Selecting one of the crystals that contain oxygen by Debye temperature

This section records a search among 12 crystals that contain oxygen for one with a Debye temperature of 377.63 K, within 10.00 K. Each candidate was calculated in turn with PBEsol in VASP 6.6.1. The following table shows, for every candidate, the volume per atom known from earlier calculations.

| candidate | volume per atom (Å³) |
|---|---|
| Hf2SiGeO8 (I-4m2) | 11.1 |
| LuAlGa2O6 (R3) | 10.3 |
| BaSnO3 (R-3) | 16.2 |
| SrTi2SnO6 (P4/mmm) | 11.9 |
| ScGaIn2O6 (P-6m2) | 12.2 |
| Mg4SiGeO8 (F-43m) | 9.7 |
| Rb3VO8 (I-42m) | 15.7 |
| LaAlO3 (R-3c) | 10.8 |
| NaLiNb2O6 (C2/c) | 13.1 |
| MgZnO2 (Pmc2_1) | 11.9 |
| Sr2CaO3 (P-3m1) | 15.8 |
| GaIn3Cd2O8 (R-3m) | 13.3 |

For crystals that contain oxygen, earlier results indicate that a larger volume per atom mostly goes with a smaller value of Debye temperature, and I chose the candidates with this in mind.

1. The first candidate is Hf2SiGeO8, and its Debye temperature comes out as 552.91 K.
2. Since the result is too high, the next candidate has a larger volume per atom. I chose GaIn3Cd2O8 (13.3 Å³), which gives 374.30 K.

This crystal is the one I was looking for.